# Finding a prescribed effective hole mass within crystals of four elements

Among 8 crystals of four elements, we seek one with an effective hole mass of 1.68 mₑ (within 0.04 mₑ). Candidates are calculated singly, with r2SCAN+D3(BJ)-ATM in the unnamed code, until one meets this. The calculations use structures that had previously been relaxed with r2SCAN.

Earlier calculations give the minimum direct gap for every candidate, as set out in the following table.

| candidate | structure | minimum direct gap (eV) |
|---|---|---|
| Al2Ga2As3P | P-4m2 | 1.61 |
| ZrHf2GeO8 | R3m | 2.81 |
| Sc2AlInO6 | R3 | 4.59 |
| Sc2TaNbO8 | I-4 | 4.19 |
| ZrHf2SnO8 | R3m | 3.61 |
| TaNbV2O10 | Pm | 2.22 |
| BaCdSO | Cmcm | 2.21 |
| Mg2TiGeO6 | C2/m | 2.85 |

Within crystals of four elements, earlier calculations suggest that a larger minimum direct gap usually comes with a larger effective hole mass. That tendency guides which candidate is tried next.

For the first candidate, ZrHf2SnO8, the effective hole mass comes out at 0.91 mₑ. That is too low, so the next candidate is a crystal with a larger minimum direct gap: Sc2AlInO6, whose minimum direct gap is 4.59 eV. It gives 1.67 mₑ. This is the crystal that was sought, so the search stops after two runs.